**Thickness of a film with (11-20) faces required for a given mean nearest-neighbour distance in Ga3InSb2As2 (P3m1)**

Calculations (PET-MAD-S 1.6, UPET 0.3.1) are used to find at which thickness of a film with (11-20) faces the mean nearest-neighbour distance of Ga3InSb2As2 (P3m1) equals 2.530 Å, to within 0.002 Å. The available settings are limited to 4.3, 6.4, 8.6 and 10.7 Å.

Starting at 4.3 Å, a value of 2.485 Å is found. With the first value too low and the first setting already at the edge of the range, all remaining candidates lie on one side. The run at 8.6 Å followed, giving 2.522 Å.

The last step went the right way but not far enough, so 10.7 Å is tried next. It gives 2.530 Å. This is within the tolerance, and the search ends.